This search looks for the biaxial strain in the (0001) plane that gives ZnPbNCl (P3m1) an effective electron mass of 0.294 mₑ, within 0.006 mₑ. Each run is a calculation with rev-vdW-DF2 in VASP 6.6.1. The calculations could be run only at -3, -1.5, 0, +1.5 and +3 %.

We start at 0 %. The result is 0.339 mₑ. That is too high. A single run does not show which way to go, so a second run follows at −1.5 %. It gives 0.311 mₑ.

A straight line through the last two runs reaches the target at about −2.4 %. The nearest available setting is −3 %, which gives 0.294 mₑ. That counts as a match for 0.294 mₑ. The search stops after three runs.